We determine at what biaxial strain in the (0001) plane the maximum zone-centre phonon frequency without LO shift of NaBeSb (P6_3/mmc) comes to 551.45 cm⁻¹ within a tolerance of 3.00 cm⁻¹. The calculations are carried out with PBEsol in VASP. Only the settings -2.4, -1.6, -0.8 and 0 % are admissible in the runs, which means that the search proceeds over these values alone.

We begin at 0 %, where the calculation yields 533.97 cm⁻¹.
With the first run placed at the outermost setting and its result below the target, every remaining candidate lies on one side. The next step is -0.8 %, and it gives 551.82 cm⁻¹.
This lies within the tolerance around the target of 551.45 cm⁻¹, so the search ends here after two runs.
An interpolation between the calculated points indicates that the value would equal 551.45 cm⁻¹ at roughly -0.783 %.